The task: find the thickness of a film with (110) faces at which Al4Co2NiPt (P4/mmm) has a density of states near the Fermi level of 0.733 states/eV per atom, within 0.020 states/eV per atom. We use PBEsol in Quantum ESPRESSO for each run. The calculations can be done at 4, 6, 8 and 9.9 Å. No other settings are available.

The first run, at 8 Å, gives 0.666 states/eV per atom. This is below the target. One point alone shows no direction, so we add a run at 6 Å. It gives 0.732 states/eV per atom. This is close enough to the target of 0.733 states/eV per atom, and we stop after two runs.